# Determination of the pressure at which Fe3NiN (Pm-3m) attains a target maximum atomic spin moment

The pressure at which the maximum atomic spin moment of Fe3NiN (Pm-3m) reaches 1.94 μB, within 0.02 μB, was sought by calculations at the PBEsol level with GPAW 26.7.0. For this search, computations are limited to the settings 0, 1.5, 3, 4.5 and 6 GPa.

The starting point was 0 GPa, for which 2.25 μB was found.
A value above the target was obtained in the first run, which used a setting at one end of the range. The search is therefore continued on the one remaining side, with 3 GPa. The result is 1.94 μB.
The tolerance is met, and the search is concluded with two runs in total.